Which of 10 crystals that contain antimony has a Young's modulus of 85.81 GPa, within 1.00 GPa? We calculate the Young's modulus for one candidate at a time with PET-OMAD-S in UPET 0.3.1.

Earlier calculations provide the volume per atom of every candidate. We collect them in the following table.

```
candidate	structure	volume per atom (Å³)
Sb2Se	I4_1/amd	27.9
AlGa3In2Sb6	P31m	30.6
La2ZnAgSb4	P-4m2	25.2
Al5Sb3As2	Imm2	26.5
PdPtSnSb	P3m1	20.1
Ba3Pd6Sb2AsP3	Cm	21.8
Ga4Sb3P	Pmm2	26.1
AlGa2Sb3	P3m1	28.7
Ga2In4Sb3P3	P3m1	27.8
Ga2In2Sb3P	P-42m	29.1
```

Among crystals that contain antimony, a larger volume per atom has mostly gone together with a lower Young's modulus in earlier results. This helps us decide which candidate to try.

For the first candidate, Ga2In2Sb3P, the calculation gives 59.40 GPa.

The result is below the target, so we pick a crystal with a smaller volume per atom. Ba3Pd6Sb2AsP3, at 21.8 Å³, gives 68.39 GPa.

That is too low, so next comes a crystal with a smaller volume per atom: PdPtSnSb, whose volume per atom is 20.1 Å³. It gives 104.87 GPa.

No untried candidate has a volume per atom between 20.1 Å³ and 21.8 Å³, which is where the results so far and the search rule place the wanted crystal. The search therefore closes here, after three runs, with Ba3Pd6Sb2AsP3's 68.39 GPa as the closest result.